The task is to determine the biaxial strain in the (0001) plane that brings the density of InGeTe3 (R-3) to 6.09 g/cm³, allowing a deviation of 0.02 g/cm³. Each run is an r2SCAN+D3(BJ) calculation in VASP. Consider only -4.5, -3, -1.5 and 0 %, since runs at any other setting are not possible here.

A first calculation at 0 % gives 5.95 g/cm³.
The current result is too low. It is known that stretching a crystal usually lowers its density. The search therefore moves to −1.5 %, which gives 6.08 g/cm³.
The tolerance is satisfied, and the search is complete.